Finding the pressure that gives P3N5 (Imm2) a chosen volume per atom

At which pressure does the volume per atom of P3N5 (Imm2) come to 9.7 Å³, within 0.1 Å³? I used PET-OMat-S calculations in UPET 0.3.1 to find out. I can only run the calculation at the following settings: 0, 4, 8 and 16 GPa.

I started at 4 GPa, which gives 9.3 Å³. So far the value is too low. Since pressure lowers the volume per atom, I moved to 0 GPa, which gives 9.7 Å³. This is within the tolerance, so I ended the search here.